Calculations with HSE06@PBE in GPAW were used to determine at which thickness of a film with (11-20) faces the electron affinity of GaAlN2 (P3m1) comes to 3.23 eV, within 0.02 eV. Before these calculations, all structures were relaxed with PBE. Runs are available at 4.8, 6.3, 7.9 and 9.5 Å and at no other settings, which means the setting in question can only be one of these.

The first run, at 6.3 Å, gives 3.33 eV. Being too high, this value calls for a second run to settle the direction, made at 9.5 Å and giving 3.23 eV. This satisfies the tolerance, and the search is complete.